## Adjusting the biaxial strain in the (001) plane to set the in-plane stress of TaW4Si9Ge (I4mm)

The task here is to find the biaxial strain in the (001) plane at which the in-plane stress of TaW4Si9Ge (I4mm) comes to 4.22 GPa, within 0.40 GPa. We answer it by calculation with PET-OMAD-S in UPET. We are restricted to the settings -1, -0.5, +0.5 and +1 %, since these are the only ones for which calculations can be run.

The first run, at -1 %, gives -4.54 GPa. It helps here to recall that more stretching needs more tensile stress. The value obtained so far is too low, so the next run uses +0.5 %, on the side this indicates, and yields 2.16 GPa. A linear estimate from the last two runs places the target near +0.96 %. We take the nearest available setting, +1 %, and obtain 4.24 GPa. This lies within the tolerance of the target, so the search ends after three runs.